# Setting the minimum direct gap of ZnS (zinc blende) by strain along [111] under uniaxial stress

We looked for the strain along [111] under uniaxial stress that brings the minimum direct gap of ZnS (zinc blende) to 3.741 eV (tolerance 0.009 eV), calculating with GLLB-SC in GPAW 26.7.0. All structures were relaxed with PBEsol before these calculations. Only 0, +0.8, +1.6 and +2.4 % can be used as settings for the runs.

The first run, at +0.8 %, gives 3.690 eV.

That is too low, and one run does not show which way to go, so we tried +2.4 % next, which gives 3.566 eV.

Drawing a straight line through the last two results suggests about +0.14 %. The nearest setting we can use is 0 %, giving 3.742 eV.

That meets the tolerance, and the search finishes after three runs.